For Hf (hcp), the share of Hf replaced by Ti was sought at which the density of states near the Fermi level equalled 1.21 states/eV per atom to within 0.02 states/eV per atom. The runs used PBE in VASP 6.6.1. The set of settings at which runs could be made was restricted to 0, 25, 50, 75 and 100 %.

A first calculation was made at 100 %. The result was 1.26 states/eV per atom.

A value that was too high came from the first run, which had used the setting at the end of the range. The search therefore continued with 50 % on the only side left, and this run gave 1.20 states/eV per atom.

This was within the tolerance of the target, and the search ended after two runs.

The runs, interpolated, gave about 58.3 % as the setting for exactly 1.21 states/eV per atom.